**Finding a target band gap among crystals that contain mercury**

This search looked among 8 crystals that contain mercury for one with a band gap of 0.43 eV, within 0.03 eV. Candidates were calculated one after another using r2SCAN in the unnamed code. The formation energy of each candidate was known from earlier calculations and is listed below.

| candidate | structure | formation energy (eV/atom) |
|---|---|---|
| Al2HgTe4 | P-42m | -0.47 |
| CdHgSnSe3 | P3m1 | -0.37 |
| Cd5Hg2Te6Se | Imm2 | -0.48 |
| HgCdTe2 | Pmc2_1 | -0.37 |
| NaSrInHg | P4/mmm | -0.36 |
| Ca2MgHg3O6 | C2/m | -1.83 |
| Na4HgAs2 | R-3m | -0.52 |
| Na4Zn3HgAs4 | I-42m | -0.46 |

In earlier results for crystals that contain mercury, those with a higher formation energy mostly had a smaller band gap, and this trend guided the search.

First, HgCdTe2 was calculated, giving 0.33 eV. The value fell short of the target, so the search moved to a lower formation energy, taking Na4Zn3HgAs4 (-0.46 eV/atom). It gave 0.43 eV. The search ended here, since this crystal was the one being looked for.